Search among crystals of the Cu3Au type for a specified density

This search concerns 17 crystals of the Cu3Au type, of which one with a density within 0.600 g/cm³ of 15.888 g/cm³ is to be found. Each candidate is evaluated separately in the unnamed plane-wave code with r2SCAN.

The candidates and their previously known mean atomic masses are as follows.

\begin{tabular}{lr}
\hline
candidate & mean atomic mass (u) \\
\hline
TiSi3 & 33.0 \\
AlCo3 & 50.9 \\
Sr3Y & 87.9 \\
In3As & 104.8 \\
PtW3 & 186.7 \\
V3Au & 87.4 \\
TiPt3 & 158.3 \\
TlBr3 & 111.0 \\
BaOs3 & 177.0 \\
W3Se & 157.6 \\
Cu3Au & 96.9 \\
In3Sb & 116.6 \\
TeSe3 & 91.1 \\
Rb3Ag & 91.1 \\
Cd3C & 87.3 \\
In3Se & 105.9 \\
CoHg3 & 165.2 \\
\hline
\end{tabular}

Earlier results for crystals of the Cu3Au type show that those with a higher mean atomic mass mostly have a higher density. This is used to guide the choice of candidates.

A first calculation for In3Se gave a density of 6.588 g/cm³. As the last result is too low, BaOs3, with a higher mean atomic mass (177.0 u), was calculated next and gave 16.278 g/cm³. This crystal reproduces 15.888 g/cm³ within the tolerance and is therefore the one that was looked for.